**Search over biaxial strain in the (110) plane for a target band gap of Si (diamond)**

The aim is to find the biaxial strain in the (110) plane at which Si (diamond) has a band gap of 1.410 eV to within 0.020 eV. Each run is a SCC-DFTB calculation in DFTB+. The accessible settings are limited to -1.5, -0.75, 0, +0.75 and +1.5 %.

The first run, at 0 %, gives 1.268 eV. With the value too low and only one point so far, the next calculation is placed at +0.75 %, which yields 1.096 eV. A straight line through the last two runs reaches the target at about −0.62 %. The nearest available setting is −0.75 %, which gives 1.348 eV. The last step helped but fell short. The run at −1.5 %, further along, gives 1.399 eV. The search ends at −1.5 %, which gives 1.399 eV and so meets the target.

The table gives every run in the order of execution.

```json
[
  {"strain (%)": 0, "band gap (eV)": 1.268},
  {"strain (%)": 0.75, "band gap (eV)": 1.096},
  {"strain (%)": -0.75, "band gap (eV)": 1.348},
  {"strain (%)": -1.5, "band gap (eV)": 1.399}
]
```